The aim here is to find the strain along [11-20] under uniaxial stress at which the transverse strain of Mg3Zn2CdO6 (P3m1) equals 0.339 % to within 0.030 %. The calculations use PBE as implemented in VASP. Calculations are available only at -1, -0.5, +0.5 and +1 %.

The search starts at +1 %, where the result is −0.350 %. It is known that a crystal that is stretched in one direction usually shrinks across it. Given a result that is too low, the search continued with +0.5 %, which gave −0.174 %.

A straight line through the previous two results crosses the target at about −0.96 %. Taking the nearest available setting, −1 %, yields 0.337 %. This meets the target 0.339 % within the tolerance, and no further run is needed.

The table below lists all runs described above in the order in which they were carried out.

```
strain (%)  transverse strain (%)
1                          −0.350
0.5                        −0.174
−1                          0.337
```